This workflow looks for the biaxial strain in the (110) plane that brings the density of GeO2 (rutile) to 6.228 g/cm³, with a tolerance of 0.010 g/cm³. The calculations use rigid-ion Morse in LAMMPS 22 Jul 2025. Calculations are possible at -2.25, -1.5, -0.75 and 0 %. Settings in between these values are not covered.

The first run, at 0 %, gives 6.158 g/cm³.

Because stretching a crystal usually lowers its density, and the value so far is too low, the workflow moves to -0.75 %. This run gives 6.224 g/cm³. With this result inside the tolerance, the workflow stops, having used two runs in total.